Finding an elastic constant C44 match among crystals of three elements

Search across 15 crystals of three elements. Target elastic constant C44: 90 GPa ± 7 GPa. Each candidate is run with PBE in CP2K.

Mean nearest-neighbour distance of the candidates, from earlier calculations:

| candidate | structure | mean nearest-neighbour distance (Å) |
|---|---|---|
| GaBO3 | R-3c | 1.5181 |
| KAsS2 | R-3m | 2.7691 |
| GaBiO3 | R32 | 2.1158 |
| Al4Sb3As | P-43m | 2.5993 |
| LiIn2Rh | Heusler | 2.8388 |
| Ca3GeP | Pm-3m | 2.9383 |
| CsHgCl3 | cubic perovskite | 2.9314 |
| TiTaC2 | P4/mmm | 2.1985 |
| SiGeO4 | F-43m | 1.6344 |
| TaGaC2 | R3m | 2.0228 |
| ZrHfC2 | P4/mmm | 2.3407 |
| Cs2PtI6 | Fm-3m | 3.0552 |
| Al2NiCu | P4/mmm | 2.5278 |
| Sc3HfN4 | Pm-3m | 2.2522 |
| Ti2AlN | P6_3/mmc | 2.2719 |

The choice follows a trend seen before in crystals of three elements. A larger mean nearest-neighbour distance there mostly means a lower elastic constant C44.

Run 1, Ca3GeP: 16 GPa. The result is below target, so ZrHfC2, with a smaller mean nearest-neighbour distance of 2.3407 Å, is next. It gives 170 GPa. A straight line through the last two results puts the target at a mean nearest-neighbour distance of about 2.6511 Å. Closest remaining: Al4Sb3As (2.5993 Å), giving 40 GPa. Straight-line estimate for mean nearest-neighbour distance: 2.4998 Å. Of the remaining crystals, Al2NiCu (2.5278 Å) comes closest. Result 106 GPa. Search closed without a match. From the results so far and the selection rule, the wanted crystal should have a mean nearest-neighbour distance between 2.5278 Å and 2.5993 Å, but none of the untried candidates falls in that range. Closest result: 106 GPa for Al2NiCu.